Target: an effective electron mass of 0.38 mₑ ± 0.01 mₑ, sought among 8 crystals that contain germanium. Each candidate is a separate r2SCAN calculation in the unnamed code. Values of band gap from earlier calculations are listed for every candidate below.

| candidate | band gap (eV) |
|---|---|
| Ge5SnN8 (Pm) | 2.1 |
| Si2GeSnO8 (C2) | 4.2 |
| Ga2GeTe (I-42d) | 0.7 |
| KGeI3 (R3m) | 1.3 |
| Sr2Al3Ge3PbH3 (R3) | 0.8 |
| Al3GaGeSb2Te (Cm) | 1.0 |
| SiGe5N8 (R-3m) | 2.7 |
| Si7Ge2Sn (Cm) | 0.4 |

The choice was guided by earlier results for crystals that contain germanium: where the band gap is larger, the effective electron mass is mostly larger as well.

A first calculation for Si2GeSnO8 returns 0.60 mₑ. Too high. Moving to a smaller band gap, the search takes SiGe5N8, at 2.7 eV, which returns 0.38 mₑ. As this is close enough to the target of 0.38 mₑ, no further crystals were examined.